Finding a target density of states near the Fermi level in crystals that contain chlorine

We search 11 crystals that contain chlorine for one with a density of states near the Fermi level of 0.68 states/eV per atom, within 0.03 states/eV per atom. Each candidate is calculated separately with PBE in GPAW.

Here is the mean nearest-neighbour distance of each candidate, taken from earlier calculations.

```
candidate    structure  mean nearest-neighbour distance (Å)
Pb2NCl            R-3m                                 2.74
Ag2Hg2BrCl3       Pmm2                                 2.72
MnCrTl2Cl6      P4/mmm                                 2.69
CrCoCl2F2         Cmmm                                 2.13
Na2WCl2F4       P4/mmm                                 2.29
Rb2WCl2F4       P4/mmm                                 2.49
K2MoBr3Cl3         R3m                                 2.72
Cu3AsP2Cl2        Fmm2                                 2.32
Rb2MoCl6         Fm-3m                                 2.67
FeCoCl2F2         Cmmm                                 2.18
Hg2PCl             R3m                                 2.58
```

Earlier results for crystals that contain chlorine show that a larger mean nearest-neighbour distance mostly goes with a lower density of states near the Fermi level. This guides the choice.

The first candidate is K2MoBr3Cl3. Its density of states near the Fermi level comes out as 0.63 states/eV per atom.

This is too low, so we pick a crystal with a smaller mean nearest-neighbour distance: MnCrTl2Cl6, at 2.69 Å. It gives 0.09 states/eV per atom.

The result for MnCrTl2Cl6 moved away from the target, against the rule of thumb. So the mean nearest-neighbour distance is not all that counts. We continue. Since the result is too low, the next candidate has a smaller mean nearest-neighbour distance: Cu3AsP2Cl2, at 2.32 Å, giving 0.44 states/eV per atom.

Since the result is too low, the next candidate has a smaller mean nearest-neighbour distance: CrCoCl2F2, at 2.13 Å, giving 0.69 states/eV per atom.

This crystal fits, and the search is done after four runs.